Search over pressure for a given volume per atom in HfRhGe (P-62m)

For HfRhGe (P-62m), the pressure that gives a volume per atom of 16.309 Å³, within 0.030 Å³, is sought here with r2SCAN in GPAW 26.7.0. Calculations can be carried out only at the following settings: 0, 2, 4, 6 and 8 GPa.

A first run at 8 GPa yields 15.758 Å³.

It is known that pressure lowers the volume per atom. With the current value too low, the search moves to 6 GPa, and the run returns 15.900 Å³.

Next, a linear estimate through the last two runs gives about 0.2 GPa, so the run is made at 0 GPa, the nearest available. It gives 16.375 Å³.

At 4 GPa, chosen between 0 GPa and 6 GPa because the target lies between their results, the run gives 16.050 Å³.

With the target between the values at 0 GPa and 4 GPa, the next setting is 2 GPa, in between. The result is 16.209 Å³.

The search ends without a match. Settings 0 GPa and 2 GPa are neighbours, and their results bracket the target of 16.309 Å³, yet both fall outside the tolerance. Of the two, 0 GPa comes closest at 16.375 Å³. Linear interpolation places the target at about 0.8 GPa.